Finding a given band gap among crystals that contain magnesium

Which of 11 crystals that contain magnesium has a band gap of 6.5 eV, within 0.2 eV? The band gap is calculated with PBE0@PBE in GPAW, one candidate at a time. All structures come from an earlier relaxation with PBEsol.

Already known for all candidates is the mean atomic mass, listed here:

```
candidate	structure	mean atomic mass (u)
Mg3Zn6Cd3Se8S4	Cm	65
MgZnTe2	Cm	86
Sr2MgB2O6	C2/m	29
Mg3CdS4	P3m1	39
CaMgO2	R-3m	24
MgSnO3	Cm	38
MgS	zinc blende	28
Mg6P3Br2Cl	R32	36
MgZn2HgTe4	I-42m	108
MgZnAl3GaO8	R3m	26
MgZn6CdO8	Cm	41
```

For crystals that contain magnesium, mean atomic mass and band gap mostly move in opposite directions in earlier results. A higher mean atomic mass thus points to a smaller band gap. This rule is limited to crystals that contain magnesium. MgS is calculated first and gives 5.2 eV. Since the result is too low, the next choice is CaMgO2, with a lower mean atomic mass of 24 u. The calculation gives 6.9 eV. Above target. We move to a higher mean atomic mass and calculate MgZnAl3GaO8, at 26 u. This gives 6.6 eV. This crystal is the one we were looking for. The search ends after three runs.